**Finding the strain along [0001] under uniaxial stress at which ZrTa2C3 (P-3m1) reaches a target density**

For ZrTa2C3 (P-3m1), the question was which strain along [0001] under uniaxial stress would bring the density to 11.54 g/cm³, within 0.01 g/cm³. Runs with r2SCAN in the unnamed plane-wave code were made to settle it. Calculations were limited to the settings 0, +0.8, +1.6 and +2.4 %.

The first run, at +1.6 %, gave 11.50 g/cm³.

Given a value that was too low, and given that stretching a crystal usually lowers its density, the search moved to +0.8 %. The calculation returned 11.54 g/cm³.

With the result inside the tolerance around the target of 11.54 g/cm³, the search finished after two runs.